The volume per atom of Ag6AuPd (P4/mmm) was to be brought to 16.73 Å³, within 0.01 Å³, by choice of the biaxial strain in the (001) plane. The runs used r2SCAN in VASP. The set of settings was fixed in advance at -2.4, -1.6, -0.8 and 0 %, so runs could be made at these values only.

The run at 0 % came first and gave 16.98 Å³. The result up to this point was too high, and stretching a crystal usually gives it more volume. The search therefore went on with -0.8 %, which gave 16.91 Å³. The last two runs, joined by a straight line, met the target near -2.86 %. The next run used -2.4 %, as near as was available, and gave 16.73 Å³. This was close enough to 16.73 Å³, and the search was closed after three runs.